This entry determines the strain along [100] under uniaxial stress at which Mg2As2O7 (C2/m) attains a volume per atom of 11.85 Å³, within a tolerance of 0.01 Å³. The calculations use PBEsol and were run in VASP 6.6.1. Calculations can be performed only at the following settings: -1.6, -0.8, 0, +0.8 and +1.6 %.

A first calculation at 0 % yields 11.88 Å³. At this stage the result is too high. It is known that stretching a crystal usually gives it more volume, and the search therefore moves to -1.6 %, where the value is 11.82 Å³. Drawing a straight line through the two most recent results, one expects the target at roughly -0.80 %. At -0.8 %, the nearest setting to this, the value is 11.85 Å³. The result is thus close enough to the target, and the search is complete after three runs.